The density of AlB3N4 (P-6m2) should come to 2.338 g/cm³, give or take 0.006 g/cm³. We vary the pressure and compute the density with PBE+D3(BJ) in Quantum ESPRESSO. The search is limited to 0, 0.5, 1 and 1.5 GPa. Runs at other settings are not possible.

Starting at 0 GPa yields 2.223 g/cm³. The current value is too low, and pressure raises the density. We therefore try 0.5 GPa and get 2.268 g/cm³.

A straight line through the last two runs reaches the target near 1.28 GPa. The closest available setting is 1.5 GPa, which gives 2.341 g/cm³. The result meets the tolerance. We stop here.

Here are all the runs, in the order they were carried out.

| pressure (GPa) | density (g/cm³) |
|---|---|
| 0 | 2.223 |
| 0.5 | 2.268 |
| 1.5 | 2.341 |